Finding the pressure at which Al2O3 (R-3c) reaches a target band gap

We want the pressure at which Al2O3 (R-3c) has a band gap of 6.245 eV. A tolerance of 0.050 eV is allowed. The runs use vdW-DF-C09 in SIESTA. The setting is limited to a fixed set. It can take 0, 5, 10, 15 and 20 GPa, and nothing in between.

We start at 0 GPa. The result is 5.856 eV.

As the first run was made at an end of the range and fell short, there is just one direction left to explore. Trying 5 GPa gives 6.111 eV.

Not far enough yet. The next run goes on to 10 GPa. It gives 6.354 eV.

The search ends without a match. The target of 6.245 eV falls between the results for 5 GPa and 10 GPa. These are neighbouring settings, but both miss the tolerance. We report 10 GPa, which gives 6.354 eV. Linear interpolation puts the target near 7.8 GPa.